**Screening crystals of space group R-3m for a target minimum direct gap**

Which of 10 crystals of space group R-3m has a minimum direct gap of 1.27 eV, within 0.06 eV? The candidates were calculated one at a time with LAK in VASP to answer this. The crystal structures used here had been relaxed beforehand with PBEsol.

The mean atomic mass, already known for each candidate, is listed in the following table.

```
candidate   mean atomic mass (u)
InCuO2                     52.59
Mg5TeS4                    37.74
Y2AlGa2N5                  41.43
Sc2AlInN4                  35.97
LiCoO2                     24.47
KScO2                      29.01
GaP                        50.35
K4TaAlCl12                 43.87
YSc4N5                     33.88
CdPb3Te4                  155.55
```

Since earlier results for crystals of space group R-3m mostly pair a higher mean atomic mass with a smaller minimum direct gap, candidates were chosen with this in mind. K4TaAlCl12 is taken first, and its minimum direct gap comes to 1.75 eV. The value is too high, which points to a crystal with a higher mean atomic mass, and InCuO2, whose mean atomic mass is 52.59 u, yields 1.45 eV. To bring the value down, the search moves to a higher mean atomic mass and takes CdPb3Te4 (155.55 u), which gives 1.24 eV. That matches 1.27 eV within the tolerance, so this crystal is the one being looked for.